Calculations with PET-MAD-S 1.6 in UPET were made one candidate at a time to find which of 12 crystals that contain copper had a bulk modulus of 74 GPa, with a tolerance of 3 GPa. The table below lists the formation energy of the candidates, taken from earlier calculations.

| candidate | structure | formation energy (eV/atom) |
|---|---|---|
| Y4Zn2CuIr | R-3m | -0.523 |
| BeCuSn2As4 | I-4 | -0.125 |
| CuAg5Ge2 | Pm | 0.162 |
| Ga2CuSnN4 | P-6m2 | 0.075 |
| ZnCu2GeSe4 | I-4 | -0.440 |
| BaGaCuF6 | P312 | -2.950 |
| GaCuS2 | P3m1 | -0.630 |
| Li2CuTeS3I | Cm | -0.697 |
| ZrHf2TiCu4Si8 | I4mm | -0.475 |
| Hf2AlCu | Heusler | -0.192 |
| InCu3Ag2Sn2 | Pm | 0.101 |
| Al8Cu2PtIr | P422 | -0.465 |

In choosing among the candidates, use was made of earlier results for crystals that contain copper: those with a higher formation energy had mostly shown a higher bulk modulus. Starting with ZrHf2TiCu4Si8, the calculation gave 128 GPa. As the value was above the target, Li2CuTeS3I was calculated next, having a lower formation energy, -0.697 eV/atom. It gave 29 GPa. A straight line through the two most recent results met the target at a formation energy of about -0.596 eV/atom. Since GaCuS2 came nearest with -0.630 eV/atom, it was taken next and gave 75 GPa. With this, the crystal in question had been found, and the search concluded.